Question: at which pressure does the density of HfTi2TaSi4 (Pmmm) reach 7.795 g/cm³, within 0.030 g/cm³? We answer this with PET-OMat-S calculations in UPET. The list of possible settings is fixed: 0, 3, 6 and 12 GPa. Runs at other settings are not possible.

Run 1 is at 0 GPa and gives 7.458 g/cm³. The search stands at a value that is too low. It is known that pressure raises the density. Following that, the next setting is 3 GPa. It gives 7.630 g/cm³. A straight line through the last two points hits the target near 5.9 GPa. Running at 6 GPa, the closest setting, gives 7.786 g/cm³. That is close enough to 7.795 g/cm³. We stop after three runs.